Searching among oxygen vacancies for a target defect formation energy

Among 14 oxygen vacancies, a crystal is sought with a defect formation energy of 6.033 eV, within a tolerance of 0.200 eV. The defect formation energy of each candidate is calculated in turn with PBE, using Quantum ESPRESSO 7.5. Earlier calculations provide the maximum shift of a host atom for every candidate, as given in the following table.

```
candidate  crystal structure                                                                              defect  max. shift of a host atom (Å)
KTaO3       cubic perovskite                                                         O vacancy, cell of 34 atoms                            0.1
AlInO3                   R32                                           O vacancy (4-fold site), cell of 39 atoms                            0.4
TiSiO4                 P-6m2                                          O vacancy (next to 2 Si), cell of 35 atoms                            0.4
CsClO4                 F-43m                                                         O vacancy, cell of 23 atoms                            0.5
BaZrO3                  Cmmm  O vacancy (site 2 of 2), +1.2% biaxial strain in the (110) plane, cell of 29 atoms                            0.1
LaYO3                   P3m1                                          O vacancy (12-fold site), cell of 29 atoms                            0.1
Ir3RuO8                 Cmmm                                           O vacancy (site 2 of 3), cell of 23 atoms                            0.2
Sr2Co2O5              P4/mmm                                          O vacancy (next to 2 Co), cell of 35 atoms                            0.1
MgZn5O6                 P3m1                                           O vacancy (site 3 of 6), cell of 35 atoms                            0.3
ZnCdO2                  P3m1                                 O vacancy (next to 1 Cd and 3 Zn), cell of 35 atoms                            0.5
Ru3PbO8                 Cmmm                            O vacancy (next to 1 O, 1 Pb and 2 Ru), cell of 23 atoms                            0.8
TiTaGaO6              P4_2nm                                           O vacancy (site 2 of 3), cell of 35 atoms                            0.8
Al2GaInO6                 R3                                           O vacancy (4-fold site), cell of 39 atoms                            0.5
V2Mn2O7                 C2/m                                           O vacancy (2-fold site), cell of 32 atoms                            0.4
```

For oxygen vacancies, earlier results suggest that a larger maximum shift of a host atom usually accompanies a lower defect formation energy, and the candidates are chosen with this in mind. The search begins with the O vacancy in TiTaGaO6, whose defect formation energy is calculated to be 4.675 eV. Since the value falls short of the target, the next candidate should have a smaller maximum shift of a host atom. The choice falls on the O vacancy in CsClO4 (0.5 Å), which gives 0.265 eV. The result for the O vacancy in CsClO4 has moved away from the target, contrary to the rule of thumb, which indicates that the maximum shift of a host atom is not the only factor involved. The search nonetheless continues. Being too low, this value points to a crystal with a smaller maximum shift of a host atom. The O vacancy in KTaO3, with 0.1 Å, is calculated next and gives 5.843 eV. The result matches the target of 6.033 eV, so this crystal is the one sought.